The task is to find, among 17 crystals that contain aluminium, one whose formation energy equals -2.5606 eV/atom within 0.1000 eV/atom. Each candidate is calculated in turn with VASP 6.6.1 at the PBEsol level.

For each candidate, the mean nearest-neighbour distance from earlier calculations is given in the table below.

| candidate | structure | mean nearest-neighbour distance (Å) |
|---|---|---|
| AlGaIn2N4 | I-4 | 1.971 |
| TaAl10Fe | P312 | 2.695 |
| AlB2N3 | Cmc2_1 | 1.629 |
| AlCuSe2 | Pmn2_1 | 2.357 |
| AlGa2In2As5 | I-4m2 | 2.513 |
| AlFe2Bi3O9 | Cmmm | 2.016 |
| Al3BC3 | P6_3/mmc | 1.977 |
| Y2AlRuO6 | P4/mmm | 2.016 |
| Y2ScAlO6 | R3 | 2.013 |
| Al4NiHg | R-3m | 2.433 |
| ScAl4GaIn2O12 | P1 | 1.831 |
| AlGaSb2N4 | P3m1 | 2.021 |
| TiTaAlC | P-6m2 | 2.299 |
| Al2CoCu2 | R3m | 2.504 |
| Al7AsP6 | R3m | 2.373 |
| Al2Ga3Sb3As2 | Cm | 2.521 |
| TaNbAl10 | P312 | 2.786 |

Earlier results for crystals that contain aluminium show that a larger mean nearest-neighbour distance mostly goes with a higher formation energy. This is used to guide the choice of candidates. The search is begun with Al4NiHg, for which -0.2382 eV/atom is obtained. As the value lies above the target, ScAl4GaIn2O12 is selected, having a smaller mean nearest-neighbour distance of 1.831 Å. It gives -2.6273 eV/atom. This is the crystal that was sought, and the search ends after two runs.